## Finding the biaxial strain in the (111) plane that gives AlF3 (ReO3 type) a chosen maximum zone-centre phonon frequency without LO shift

We want the maximum zone-centre phonon frequency without LO shift of AlF3 (ReO3 type) to come to 654 cm⁻¹, within 2 cm⁻¹, and ask which biaxial strain in the (111) plane achieves this. The answer comes from PBEsol calculations in Quantum ESPRESSO 7.5. Only the settings -0.75, 0, +0.75 and +1.5 % are open to calculation, and no values in between can be tried.

Our first calculation is made at +0.75 %. It gives 644 cm⁻¹. We are below the target, and one run cannot show the way. A second run, at +1.5 %, gives 634 cm⁻¹. Drawing a straight line through the last two results, we expect the target at roughly 0.00 %. We run at 0 %, the closest available setting, and obtain 654 cm⁻¹. The search is finished, since this value is close enough to 654 cm⁻¹. It took three runs.

For reference, every run from the steps above is collected in the following table, in the order in which it was made.

| strain (%) | max. phonon at Γ, no LO shift (cm⁻¹) |
|---|---|
| 0.75 | 644 |
| 1.5 | 634 |
| 0 | 654 |